**Screening crystals that contain gallium by band gap**

In this exercise, the band gap of 15 crystals that contain gallium is calculated one candidate at a time, using PBE+D4 in CP2K, until one comes within 0.060 eV of 1.567 eV. Before these calculations, all structures were relaxed using PBE.

Each candidate is listed below together with its mean atomic mass, which is known in advance.

| candidate | mean atomic mass (u) |
|---|---|
| Ga4In4As3P5 (Cm) | 70 |
| Ga2Se3 (Cc) | 75 |
| GaInAsP (R3m) | 73 |
| Ga4SbAs2P (Pmm2) | 73 |
| Al2Ga5InN8 (Cm) | 39 |
| AlGa2As3 (P3m1) | 65 |
| Al2Ga5InP8 (Cm) | 48 |
| Al2Ga5InAs8 (Cm) | 70 |
| AlGa4P5 (Imm2) | 46 |
| Al3Ga3SbN5 (P3m1) | 40 |
| Ga3AlN4 (R-3m) | 37 |
| Al3GaIn2N6 (Cm) | 39 |
| Ga2InAsP2 (P4mm) | 65 |
| AlGa3SbAs3 (P3m1) | 73 |
| Ga3As2N (P3m1) | 62 |

For crystals that contain gallium, previous calculations suggest that as the mean atomic mass rises, the band gap tends to fall. We choose the next candidate on that basis.

First, Ga4SbAs2P is calculated, giving a band gap of 0.000 eV. This is too low, so the next candidate should have a lower mean atomic mass: Al2Ga5InN8, with 39 u. It gives 1.623 eV. That matches the target of 1.567 eV within the tolerance, and the search is complete after two runs.